Target: an electron affinity of 3.3 eV, within 0.1 eV, among 10 sheets that contain selenium. Calculations run one candidate at a time, with PBEsol in GPAW with local orbitals. Known band gap of the candidates, taken from earlier calculations:

| candidate | band gap (eV) |
|---|---|
| Sb2Se3 | 0.8 |
| Hf2TeSe3 | 0.0 |
| ScSb2Se4Br | 1.0 |
| HfSn3Se6S2 | 0.2 |
| Ga3Te2Se | 1.6 |
| As2Se3 | 0.8 |
| W2MoSe6 | 1.6 |
| BiSbTeSe2 | 0.9 |
| Bi2Se3 | 1.1 |
| ZrSe2 | 0.2 |

Earlier results for sheets that contain selenium show that those with a larger band gap mostly have a smaller electron affinity. This guides the choice.

Bi2Se3 is calculated first and gives 4.3 eV.

Since the value is too high, Ga3Te2Se is tried next for its larger band gap of 1.6 eV. It gives 3.3 eV.

Found after two runs: this crystal is within the tolerance of the target value.